## Finding the pressure that gives AgBr (rock salt) a target mean nearest-neighbour distance

This workflow searches for the pressure that brings the mean nearest-neighbour distance of AgBr (rock salt) to 2.8390 Å (tolerance 0.0050 Å). Each run is a PBEsol calculation in VASP. Only the settings 0, 2, 4, 6 and 8 GPa are available for runs in this workflow.

The search begins with a run at 6 GPa. The result is 2.7528 Å. Because pressure usually brings the atoms closer together and the current value is too low, the workflow selects 2 GPa as the next setting. It returns 2.8043 Å. A straight line through the last two runs reaches the target at about -0.7 GPa. The nearest available setting is 0 GPa, which gives 2.8365 Å. That is within the tolerance of the target value, and no further runs are needed.

For reference, the runs are tabulated below in the sequence in which they were made.

\begin{tabular}{lr}
\hline
pressure (GPa) & mean nearest-neighbour distance (Å) \\
\hline
6 & 2.7528 \\
2 & 2.8043 \\
0 & 2.8365 \\
\hline
\end{tabular}